At which biaxial strain in the (0001) plane does PtRu (R-3m) reach a volume per atom of 14.40 Å³, within 0.01 Å³? PET-MAD-S 1.6 calculations in UPET answer this. Runs are possible only at -0.5, 0, +0.5 and +1 %.

At 0 %: 14.30 Å³.

Stretching a crystal usually gives it more volume. With the value too low, the search moves to +0.5 %, which gives 14.40 Å³. This is within the tolerance of the target, so the search ends.